Which of 10 boron interstitials in crystals that contain carbon has a defect formation energy of 3.000 eV, within 0.200 eV? The defect formation energy is calculated for one candidate at a time with r2SCAN in VASP 6.6.1. Earlier calculations give the maximum shift of a host atom for each candidate. They are listed below.

\begin{tabular}{lrrr}
\hline
candidate & crystal structure & defect & max. shift of a host atom (Å) \\
\hline
HfNbCN & R3m & B interstitial, cell of 29 atoms & 0.53 \\
TiTaCN & R3m & B interstitial, cell of 29 atoms & 0.59 \\
TaNbMo2C2 & P3m1 & B interstitial, cell of 25 atoms & 0.11 \\
NbVC & P3m1 & B interstitial, cell of 28 atoms & 0.11 \\
TiNbC2 & P4/mmm & B interstitial, cell of 33 atoms & 0.28 \\
HfTi2CN2 & P3m1 & B interstitial, cell of 25 atoms & 0.52 \\
YB2C2 & P4/mbm & B interstitial, cell of 41 atoms & 0.17 \\
Ta2C & CdI2 type & B interstitial, cell of 28 atoms & 0.14 \\
InC & rock salt & B interstitial, cell of 33 atoms & 0.67 \\
ZrTa2C3 & Immm & B interstitial, cell of 31 atoms & 0.45 \\
\hline
\end{tabular}

Among boron interstitials in crystals that contain carbon, those with a larger maximum shift of a host atom mostly have a higher defect formation energy. Earlier results show this. The search uses it.

The first candidate is the B interstitial in HfNbCN. Its defect formation energy comes out at 3.782 eV. The result lies above the target. Next is the B interstitial in ZrTa2C3, with a smaller maximum shift of a host atom of 0.45 Å. It gives 3.353 eV. This is above the target. A candidate with a smaller maximum shift of a host atom is needed, and the B interstitial in TiNbC2 (0.28 Å) is chosen. It gives 2.762 eV. After three runs, the search stops here. The wanted crystal should have a maximum shift of a host atom from 0.28 Å to 0.45 Å. This follows from the results so far and the search rule. No remaining candidate lies in that window. The closest result was for the B interstitial in TiNbC2, with 2.762 eV.